**Target transverse speed of sound among crystals of space group P-3m1**

Which of 8 crystals of space group P-3m1 has a transverse speed of sound of 4.90 km/s, within 0.10 km/s? The transverse speed of sound is calculated with PET-OMat-S in UPET, one candidate at a time. Earlier calculations provide the volume per atom of every candidate, listed below.

| candidate | volume per atom (Å³) |
|---|---|
| Sc2AlN3 | 10.5 |
| VCrAs2 | 15.8 |
| MgCd2Se2S | 21.8 |
| AlFe2Co3 | 11.6 |
| ZrHf2WN4 | 11.8 |
| Ga3Ag2 | 19.4 |
| Ti2VFe3 | 12.5 |
| Ni3Au5Sn8 | 21.0 |

The choice is guided by earlier results for crystals of space group P-3m1: where the volume per atom is larger, the transverse speed of sound is mostly lower.

Starting with Ga3Ag2 gives 1.07 km/s. This is too low, so a crystal with a smaller volume per atom comes next: Sc2AlN3, with 10.5 Å³. It gives 5.70 km/s. A straight line through the last two points calls for a volume per atom of about 12.0 Å³. ZrHf2WN4, whose volume per atom is 11.8 Å³, comes nearest and gives 3.21 km/s. A linear estimate from the last two results places the target near a volume per atom of 10.9 Å³. The closest remaining candidate is AlFe2Co3, at 11.6 Å³, giving 3.53 km/s. Volume per atom of the wanted crystal, as inferred from the results and the search rule: between 10.5 Å³ and 11.6 Å³. No untried candidate lies in this range, so the search stops here. The closest value, 5.70 km/s, belongs to Sc2AlN3.